### Setting the mean nearest-neighbour distance of GeO2 (rutile) through the choice of biaxial strain in the (100) plane

Find the biaxial strain in the (100) plane for which the mean nearest-neighbour distance of GeO2 (rutile) is 1.902 Å, to within 0.002 Å. The mean nearest-neighbour distance comes from PBE calculations in VASP. The available settings are -1, 0, +1 and +2 %. There are no runs at any other setting.

The first run is at +1 % and gives 1.911 Å. We know that stretching a crystal usually moves its atoms apart. With the current value too high, that points to -1 %, and the run there gives 1.891 Å. Draw a straight line through the last two points: it hits the target near +0.1 %. We take 0 %, the closest setting, and get 1.901 Å. So 0 % is the answer, with 1.901 Å. We needed three runs.